Which pressure gives WSi2 (I4/mmm) a volume per atom of 13.46 Å³, to within 0.04 Å³? Runs with SevenNet-0 in SevenNet 0.13.0 settle the question. For this task, you pick your runs from 0, 4, 8, 12 and 16 GPa and from nothing else.

At 0 GPa, the first calculation yields 13.70 Å³. So far the result is too high. We know that pressure lowers the volume per atom. This tells us which side to search, and the next run uses 8 GPa, which gives 13.23 Å³. A linear estimate from the last two runs points to about 4.1 GPa. You take the closest setting, 4 GPa, and get 13.45 Å³. The value is within the tolerance, and the search ends after three runs.

The following table gathers the runs described above, in the order in which they ran.

| pressure (GPa) | volume per atom (Å³) |
|---|---|
| 0 | 13.70 |
| 8 | 13.23 |
| 4 | 13.45 |